# Which of the crystals of space group Cmc2_1 that contain selenium has the wanted volume per atom

Using r2SCAN in VASP, we calculate the volume per atom of 14 crystals of space group Cmc2_1 that contain selenium one by one until we find a volume per atom of 32.408 Å³ within 0.300 Å³.

The table lists the mean atomic mass of the candidates, which is known in advance.

```
candidate    mean atomic mass (u)
Cs2Se3                        101
Na2Se3                         57
Cd3SeS2                        80
MgCd2Se3                       81
RbKSe3                         72
Mg2PbSe2S                      74
Na2Se2S                        47
MgCd2TeSe2                     89
MgZn2TeSe2                     73
Mg2CdSe2S                      59
MgZnCdTeSe2                    81
Mg3Se2S                        44
Zn2CdSe3                       80
Zn3Se2S                        64
```

Among crystals of space group Cmc2_1 that contain selenium, a higher mean atomic mass has so far mostly gone with a larger volume per atom. This guides the choice of the next candidate. The first calculation, for Mg3Se2S, gives 24.917 Å³. With the value too low, the next choice is RbKSe3, which has a higher mean atomic mass of 72 u and gives 32.617 Å³. This is the crystal that meets the target of 32.408 Å³, so the search is complete.